# Screening crystals that contain selenium by effective hole mass

We search 10 crystals that contain selenium for one with an effective hole mass of 0.681 mₑ within 0.030 mₑ, calculating the effective hole mass with LDA in CP2K 2026.2 for one candidate at a time. A relaxation with rev-vdW-DF2 provides the crystal structures used here.

Earlier calculations provide the band gap for every candidate, as the following table shows.

```
candidate   structure  band gap (eV)
Ge8Te4Se3S         Pm           0.31
Mo4Te7Se           Pm           0.64
ScGe2SbSe5       P3m1           0.56
Sn2SeS         Pmn2_1           0.52
MoTeSe         P6_3mc           0.62
MoSeS           P-6m2           0.65
Ge8TeSe4S3         Pm           0.64
Ge4Se3S        Pmc2_1           0.68
Ge7SnSe8           Cm           0.58
MoTeSe             Pm           0.71
```

The choice follows a trend from earlier results for crystals that contain selenium: those with a larger band gap mostly show a larger effective hole mass.

The first candidate, Sn2SeS, gives 0.235 mₑ. Since the result is too low, the next candidate has a larger band gap. For Mo4Te7Se (0.64 eV), we obtain 1.500 mₑ. A linear estimate from the last two points suggests a band gap near 0.56 eV. The closest remaining candidate is ScGe2SbSe5, at 0.56 eV, giving 0.687 mₑ. With this result, the search finds the crystal that matches the target of 0.681 mₑ.